For Al3B5N8 (P-6m2), we look for the pressure that gives a change in volume per atom of -16.22 %, accepting a deviation of 0.50 %. The runs are done with VASP at the rev-vdW-DF2 level. In this protocol, the allowed settings are fixed to 2, 4, 6 and 8 GPa. Intermediate settings cannot be run.

At 2 GPa, the first calculation gives -6.44 %. The first run used a setting at one end of the available range, and its result came out too high. Only settings on one side are left to try, so the next run uses 4 GPa. It gives -10.59 %.

From a linear estimate through the two most recent runs, the target should lie at about 6.7 GPa. The next run is at 6 GPa, the nearest available setting, and gives -13.67 %. A straight line through the last two runs reaches the target at about 7.7 GPa. The nearest available setting is 8 GPa, which gives -15.94 %. Since this value is within the tolerance, we stop here, after four runs.